Among 11 crystals of three elements, I looked for one with a formation energy of -0.8688 eV/atom, within 0.1000 eV/atom. I calculated the formation energy with r2SCAN in VASP, one candidate at a time.

Earlier calculations give the mean nearest-neighbour distance for all candidates. I list them below.

| candidate | structure | mean nearest-neighbour distance (Å) |
|---|---|---|
| BaBiO3 | C2/m | 2.27 |
| Ca2RhO4 | Cmce | 2.07 |
| Mo2AsP | P-6m2 | 2.48 |
| Ba3WO6 | R-3 | 2.15 |
| ScHf2Nb | Pmm2 | 3.05 |
| SrScSi4 | I-4m2 | 2.54 |
| Cu8SbAs3 | Amm2 | 2.49 |
| MgSb2O6 | P-42_1m | 1.93 |
| Ti3NbO8 | P6_3mc | 1.96 |
| In3Sb2P | P3m1 | 2.70 |
| BiSI | Pnma | 2.80 |

Earlier results show that, among crystals of three elements, a larger mean nearest-neighbour distance mostly goes with a higher formation energy. This guided which candidate I tried next.

I calculated SrScSi4 first. The result was -0.3450 eV/atom. To bring the value down, I turned to a crystal with a smaller mean nearest-neighbour distance. That was BaBiO3, at 2.27 Å, which gave -2.0341 eV/atom. Following a straight line through the last two results leads to a mean nearest-neighbour distance of about 2.46 Å. I ran Mo2AsP, the nearest remaining candidate at 2.48 Å, and obtained -0.4891 eV/atom. After three runs, I stopped the search without a match. Judging from the results so far and the rule that guided the search, the wanted crystal should have a mean nearest-neighbour distance between 2.27 Å and 2.48 Å, but none of the untried candidates lies in that range. The closest result was that of Mo2AsP, at -0.4891 eV/atom.